To find which of 10 carbon interstitials has a defect formation energy of 3.36 eV within 0.10 eV, candidates are calculated singly with PBEsol in VASP 6.6.1.

Below is the maximum shift of a host atom of each candidate, taken from earlier calculations.

```json
[
  {"candidate": "CoNiB2", "crystal structure": "Amm2", "defect": "C interstitial, cell of 25 atoms", "max. shift of a host atom (Å)": 0.29},
  {"candidate": "Al2Pt", "crystal structure": "antifluorite", "defect": "C interstitial, cell of 25 atoms", "max. shift of a host atom (Å)": 0.99},
  {"candidate": "NiSi", "crystal structure": "P2_13", "defect": "C interstitial, cell of 33 atoms", "max. shift of a host atom (Å)": 0.54},
  {"candidate": "ZrTiH4", "crystal structure": "C2/m", "defect": "C interstitial, cell of 25 atoms", "max. shift of a host atom (Å)": 0.14},
  {"candidate": "TaNbCN", "crystal structure": "R3m", "defect": "C interstitial, cell of 29 atoms", "max. shift of a host atom (Å)": 1.13},
  {"candidate": "ZrNbCN", "crystal structure": "P4/mmm", "defect": "C interstitial, cell of 33 atoms", "max. shift of a host atom (Å)": 0.35},
  {"candidate": "HfNi5", "crystal structure": "F-43m", "defect": "C interstitial, cell of 25 atoms", "max. shift of a host atom (Å)": 0.41},
  {"candidate": "Ti2SiGe", "crystal structure": "P-6m2", "defect": "C interstitial, cell of 37 atoms", "max. shift of a host atom (Å)": 0.13},
  {"candidate": "Zr4CN3", "crystal structure": "Pm-3m", "defect": "C interstitial, cell of 33 atoms", "max. shift of a host atom (Å)": 1.39},
  {"candidate": "WMoSiC", "crystal structure": "P3m1", "defect": "C interstitial, cell of 37 atoms", "max. shift of a host atom (Å)": 0.14}
]
```

Earlier data on carbon interstitials show that the defect formation energy is mostly higher where the maximum shift of a host atom is larger. This holds for carbon interstitials and directs the search.

For the C interstitial in TaNbCN, the first candidate, the defect formation energy comes out as 4.39 eV.

Too high, so the search moves to a smaller maximum shift of a host atom. The C interstitial in NiSi, with 0.54 Å, gives 3.38 eV.

The crystal matches the target of 3.36 eV. The search ends after two runs.